Calculations with PBEsol in VASP are made for one candidate after another, to find which of 13 crystals of space group P-3m1 has a maximum zone-centre phonon frequency without LO shift of 256.74 cm⁻¹ within 20.00 cm⁻¹. The volume per atom of every candidate is known from previous calculations and is tabulated as follows.

```
candidate  volume per atom (Å³)
Hf2P2S                     17.6
Sr2MgS3                    23.4
TaMoC2                     10.9
SnPb2S3                    25.0
Sn3SeS2                    24.5
TiTaN2                     10.2
CsMo2BiO8                  21.8
ScAl3O6                     9.7
Lu2MgC2                    14.8
CsAu3S2                    28.5
Gd2SeO2                    17.5
CsAu3Se2                   29.6
Cu3AuSn4                   19.3
```

Earlier results for crystals of space group P-3m1 show that those with a larger volume per atom mostly have a lower maximum zone-centre phonon frequency without LO shift. This guides the choice of candidates.

1. For the first candidate, CsAu3S2, the maximum zone-centre phonon frequency without LO shift is found to be 340.72 cm⁻¹.
2. The result exceeds the target, so the search turns to a larger volume per atom. With CsAu3Se2, whose volume per atom is 29.6 Å³, the value is 247.18 cm⁻¹.

This crystal fulfils the requirement. No further candidates are examined.